# Which thickness of a hydrogen-capped film with (11-20) faces gives SiC (wurtzite) the required electron affinity

The task is to find the thickness of a hydrogen-capped film with (11-20) faces at which the electron affinity of SiC (wurtzite) reaches 2.400 eV, within 0.020 eV. PBEsol calculations in VASP provide the answer. We can run calculations only at 4.6, 6.2, 7.7 and 9.2 Å.

We start at 7.7 Å and obtain 2.264 eV.

The value falls short of the target. A single run gives no direction, so we try 4.6 Å next and get 1.995 eV.

The last step goes the wrong way, so the next run moves to the other side, 9.2 Å. It gives 2.399 eV.

This is close enough to 2.400 eV to meet the tolerance, so no further runs follow.